**Adjusting the biaxial strain in the (0001) plane to reach a target band gap in SnS2 (P6_3mc)**

I looked for the biaxial strain in the (0001) plane at which SnS2 (P6_3mc) has a band gap of 1.441 eV, allowing 0.020 eV either way, using r2SCAN+D3(BJ) in the unnamed plane-wave code. All structures had first been relaxed with PBE+D3(BJ), and the calculations were made on those. Runs are possible only at the following settings: -1.6, -0.8, 0, +0.8 and +1.6 %.

I began at 0 %, which gave 1.371 eV.

Since the value was too low and the direction was not yet known, I made a second run at -1.6 %, obtaining 1.519 eV.

A linear estimate based on the last two runs gives about -0.76 %, so I took the nearest available setting, -0.8 %. It gave 1.450 eV.

With this result the target is met within the tolerance, after three runs.